### Search for the pressure that gives Pt (fcc) the wanted Fermi velocity

For Pt (fcc), the pressure was sought at which the calculated Fermi velocity equals 4.355 ×10⁵ m/s within 0.006 ×10⁵ m/s. All runs used r2SCAN in the unnamed plane-wave code. Runs are restricted to 0, 1.5, 3 and 6 GPa.

Starting at 0 GPa, the calculation yields 4.320 ×10⁵ m/s. At the outermost setting the value already fell short of the target, which leaves settings on one side only. Of these, 1.5 GPa is run next, with a result of 4.353 ×10⁵ m/s. This lies within the tolerance, so the search ends here.